## Searching crystals of space group Imm2 for a target Young's modulus

Which of these 10 crystals of space group Imm2 has a Young's modulus of 43.66 GPa, within 10.00 GPa? I calculated the Young's modulus with PBE in VASP 6.6.1, one candidate at a time.

Earlier calculations already give the mean nearest-neighbour distance for all candidates. Here they are:

| candidate | mean nearest-neighbour distance (Å) |
|---|---|
| B3SbP2 | 2.0064 |
| Al2GaAsN2 | 2.0244 |
| VWN2 | 2.1261 |
| Mg3Se2S | 2.5112 |
| Ga3SbP2 | 2.4294 |
| Cd2HgS3 | 2.5739 |
| Al2Ga3AsP4 | 2.3935 |
| Al3SbP2 | 2.4309 |
| Zn5Te2SeS2 | 2.4920 |
| AlGa4SbAs4 | 2.5155 |

Earlier results for crystals of space group Imm2 show that those with a larger mean nearest-neighbour distance mostly have a lower Young's modulus. I used this to guide the choice.

1. I began with Al2Ga3AsP4 and got 117.98 GPa.
2. Since the result is above the target, I picked Zn5Te2SeS2, with a larger mean nearest-neighbour distance of 2.4920 Å. Its result is 68.11 GPa.
3. Drawing a straight line through the last two results points to a mean nearest-neighbour distance near 2.5403 Å. I ran AlGa4SbAs4, with 2.5155 Å, and got 92.12 GPa.
4. AlGa4SbAs4 did not follow the rule of thumb and moved away from the target, so mean nearest-neighbour distance alone does not decide it. The search goes on. To bring the value down I chose Cd2HgS3, with a larger mean nearest-neighbour distance (2.5739 Å). It gives 45.49 GPa.

Cd2HgS3, at 45.49 GPa, meets the target.